### Picking a crystal by its effective electron mass: a look at crystals of space group Pmm2

Which of 14 crystals of space group Pmm2 has an effective electron mass of 0.08 mₑ, within 0.02 mₑ? To find out, we calculate the effective electron mass with r2SCAN in VASP 6.6.1, one candidate at a time.

Previous calculations provide a starting point: the minimum direct gap of each candidate, shown here.

```
candidate     minimum direct gap (eV)
Cs2Cd2Br3Cl3                    1.720
NbPb2BiO6                       2.002
Mg2Cd2Te2SeS                    1.607
Ba2HfTiO6                       3.070
Mg3Zn2Cd3O8                     1.637
BaCaAsI                         1.290
Cd4Te3Se                        0.975
Li2TaNbO6                       3.045
Al4AsP3                         1.792
Y2Sc3Al2InN8                    1.106
ZnCdSnO3                        1.040
ZrHfGe2O6                       2.164
RbYSeO                          1.198
KScSn2O6                        2.293
```

Previous results give us a rule of thumb for crystals of space group Pmm2. When their minimum direct gap is larger, their effective electron mass is mostly larger too, and this guides the choice. Our first calculation, for ZnCdSnO3, gives 0.40 mₑ. That is too high, so the next pick has a smaller minimum direct gap: Cd4Te3Se, at 0.975 eV. It gives 0.09 mₑ. This crystal fits the target of 0.08 mₑ, and the search ends here.